Search over biaxial strain in the (0001) plane for a wanted strain normal to the plane of InSe (P-6m2)

The biaxial strain in the (0001) plane at which the strain normal to the plane of InSe (P-6m2) reaches -0.9 %, within 0.2 %, was determined by calculations with PBE+D3(BJ) in GPAW 26.7.0. Calculations are restricted to the settings -2, -1, +1 and +2 %, and no others can be run.

A value of 1.5 % was obtained from the first run, at -2 %. Because the result so far was too high and a crystal that is stretched in a plane usually gets thinner across it, -1 % was chosen next. It gave 0.7 %. From a straight line through the last two runs, the target is expected at about +1.0 %. The closest available setting is +1 %, and it gave -0.8 %. This agrees with the target of -0.9 % within the tolerance. In total, three runs were made.